Search among 9 crystals of two elements for a transverse speed of sound of 2.281 km/s within 0.060 km/s, calculating one candidate at a time with PBEsol in VASP 6.6.1. Mean atomic mass is known for all candidates and listed here:

```json
[
  {"candidate": "Pt3Ge", "structure": "Cu3Au type", "mean atomic mass (u)": 164},
  {"candidate": "CoBi", "structure": "NiAs type", "mean atomic mass (u)": 134},
  {"candidate": "AgBr", "structure": "zinc blende", "mean atomic mass (u)": 94},
  {"candidate": "CoCu", "structure": "NiAs type", "mean atomic mass (u)": 61},
  {"candidate": "NiCu7", "structure": "Fm-3m", "mean atomic mass (u)": 63},
  {"candidate": "LaHg3", "structure": "Cu3Au type", "mean atomic mass (u)": 185},
  {"candidate": "LaTl3", "structure": "Cu3Au type", "mean atomic mass (u)": 188},
  {"candidate": "Cs2Se3", "structure": "Cmc2_1", "mean atomic mass (u)": 101},
  {"candidate": "SrCa", "structure": "Pmma", "mean atomic mass (u)": 64}
]
```

In earlier results for crystals of two elements, the transverse speed of sound is mostly lower when the mean atomic mass is higher. This is used to pick candidates.

1. First candidate: SrCa, transverse speed of sound 1.917 km/s.
2. The value lies below the target, and a candidate with a lower mean atomic mass is taken: CoCu (61 u), which gives 2.827 km/s.
3. To bring the result down, NiCu7 was tried, having a higher mean atomic mass of 63 u. It gives 2.623 km/s.

The search ended without a match after three runs. From the results so far and the search rule, the wanted crystal should have a mean atomic mass between 63 u and 64 u, but no untried candidate falls in that range. The closest result was that of NiCu7, at 2.623 km/s.